## Value of the pressure for a chosen elastic constant C12 in Al2O3 (R-3c)

Which pressure gives Al2O3 (R-3c) an elastic constant C12 of 161.26 GPa, within 0.90 GPa? Runs with PBEsol in VASP 6.6.1 settle the question. Calculations are available only at the following settings: 0, 1.5, 3, 4.5 and 6 GPa.

Starting at 6 GPa, the value comes out as 175.19 GPa. A value that is too high at an extreme setting leaves one direction open. The search moves to 3 GPa, which gives 166.14 GPa. The last two runs, joined by a straight line, meet the target at about 1.4 GPa. The run at 1.5 GPa, the nearest available, gives 161.41 GPa. This is within the tolerance, which ends the search after three runs.